The task is to find, among 8 crystals of space group C2 that contain carbon, one with a band gap of 0.626 eV within 0.100 eV. The band gap is calculated with r2SCAN in VASP, candidate by candidate. Relaxation of the structures was done earlier, with PBEsol.

The mean atomic mass is available for all candidates:

| candidate | mean atomic mass (u) |
|---|---|
| SnC2O6 | 26.5 |
| Si4C | 24.9 |
| Fe3Ni3C2 | 46.0 |
| Si2CO6 | 18.2 |
| Ti2VCN2 | 31.1 |
| Si6GeSn4C | 60.7 |
| WC3O8 | 29.0 |
| Si5Ge2C3 | 32.2 |

For crystals of space group C2 that contain carbon, earlier results link a higher mean atomic mass mostly to a smaller band gap. The next candidate is chosen accordingly.

The first candidate is WC3O8, with a band gap of 0.000 eV. This is too low, so next is a crystal with a lower mean atomic mass: Si4C, with 24.9 u. It gives 0.687 eV. This crystal fits the target within tolerance, so the search stops here.